Which of these 13 films that contain mercury has an electron affinity of 4.208 eV, within 0.030 eV? I calculate the electron affinity one candidate at a time, with PBE in SIESTA 5.4.2. Structural relaxation was done separately, with PBEsol.

From previous calculations, the candidates have the following band gaps:

```
candidate          crystal structure   film  band gap (eV)
Cd3HgTe3Se(11-20)                R3m  6.8 Å          1.534
MgHg4Te5(100)                  I-4m2  4.6 Å          1.752
Zn3CdHgS5(11-20)                 R3m  3.9 Å          2.708
Zn3Hg2SeS4(11-20)                R3m  4.0 Å          2.500
CdHg2Te3(11-20)                 P3m1  9.2 Å          1.144
MgHgO2(11-20)                   P3m1  5.1 Å          1.579
HgTe(10-10)                 wurtzite  8.0 Å          1.001
HgCdSe2(11-20)                  P3m1  6.5 Å          1.682
ZnHgSe2(11-20)                  P3m1  6.2 Å          1.829
ScGaHgO4(11-20)                  R3m  8.3 Å          1.646
MgHg2Te2S(100)                  Imm2  8.9 Å          0.944
MgHgTeSe(11-20)                  R3m  6.7 Å          1.671
Hg2AsI(11-20)                    R3m  6.7 Å          1.930
```

Among films that contain mercury, a larger band gap has mostly gone with a smaller electron affinity in earlier results. This guides my choice.

I start with MgHgTeSe(11-20). Its electron affinity comes out at 3.685 eV. That is below the target. Next is MgHg2Te2S(100), with a smaller band gap of 0.944 eV. Result: 4.215 eV. This crystal fits, which ends the search.